The task is to identify which of 9 crystals that contain aluminium has a band gap of 4.5 eV, within 0.1 eV. The band gap is calculated with PBEsol+D3 in GPAW 26.7.0, one candidate at a time. Prior to these calculations, all structures were relaxed with PBE.

The candidates are listed below together with their mean atomic mass, which is known beforehand.

```
candidate             mean atomic mass (u)
AlIn2AsP2 (P3m1)                     65.58
Al2In2BiSbAs2 (Pmm2)                 95.52
AlGa2InO6 (Cm)                       37.72
Al4Sb3P (Amm2)                       63.02
GaAlSb2 (P3m1)                       85.06
AlGaSbAs (Pm)                        73.35
AlInSbAs (Pmm2)                      84.62
GaAlP2 (P-4m2)                       39.66
LiAlO2 (P4_12_12)                    16.48
```

In earlier results for crystals that contain aluminium, the crystals with a higher mean atomic mass mostly have a smaller band gap. The search makes use of this. The first candidate is AlInSbAs, with a calculated band gap of 0.0 eV. This is too low, so a crystal with a lower mean atomic mass is taken next. The choice is LiAlO2, with a mean atomic mass of 16.48 u, and it gives 4.5 eV. This result matches the target within the tolerance, so the crystal is the one being looked for. The search required two runs.